Candidates: 12 crystals of space group C2/m that contain oxygen. Target: a volume per atom of 10.78 Å³, within 0.10 Å³. Method MACE-MPA-0, code MACE, one candidate per run. For all candidates, the mean atomic mass is known beforehand:

```
candidate   mean atomic mass (u)
Sr2TaInO6                     57
HfRuSn2O6                     61
Lu6TaNbO14                    70
LiAg3Ir2O6                    68
Zr2HfTiO8                     45
In3Cu5O4                      61
ScTaO4                        48
Hf4SnO10                      66
AlB5O                         14
Li2ZrNiO4                     28
Zn2As2O7                      36
V3MoO8                        31
```

In earlier results for crystals of space group C2/m that contain oxygen, the volume per atom is mostly larger when the mean atomic mass is higher. This is used to choose the next candidate.

1. Run 1 is AlB5O. Its volume per atom is 8.58 Å³.
2. Since the value is below the target, a candidate with a higher mean atomic mass follows: V3MoO8, at 31 u. Result: 10.81 Å³.

This is the crystal that was looked for, after two runs.